Matching a target longitudinal speed of sound within a set of crystals that contain molybdenum

We search 8 crystals that contain molybdenum for a longitudinal speed of sound of 6.028 km/s, within 0.030 km/s, and calculate the longitudinal speed of sound for one candidate at a time with EAM in LAMMPS. The following table shows the mean nearest-neighbour distance of the candidates, which earlier calculations provide.

\begin{tabular}{lr}
\hline
candidate & mean nearest-neighbour distance (Å) \\
\hline
TiTaMo6 (P4/mmm) & 2.7497 \\
TaMo2 (CdI2 type) & 2.7577 \\
CoMo2 (I4/mcm) & 2.5189 \\
Ta2WMo (Immm) & 2.7885 \\
W3Mo5 (C2) & 2.7322 \\
NiMo3 (Fm-3m) & 2.6832 \\
TaW4Mo3 (Pm) & 2.6295 \\
AlPtMo6 (Pm-3) & 2.5999 \\
\hline
\end{tabular}

The choice follows a trend from earlier results. In crystals that contain molybdenum, the longitudinal speed of sound is mostly lower when the mean nearest-neighbour distance is larger.

Our first calculation treats CoMo2 and gives a longitudinal speed of sound of 6.593 km/s.

To bring the result down, we look for a crystal with a larger mean nearest-neighbour distance. TaW4Mo3, at 2.6295 Å, gives 5.287 km/s.

Because the result is too low, we move to a smaller mean nearest-neighbour distance and choose AlPtMo6 (2.5999 Å). Its result is 6.014 km/s.

That is close enough to 6.028 km/s, and the search ends with this crystal.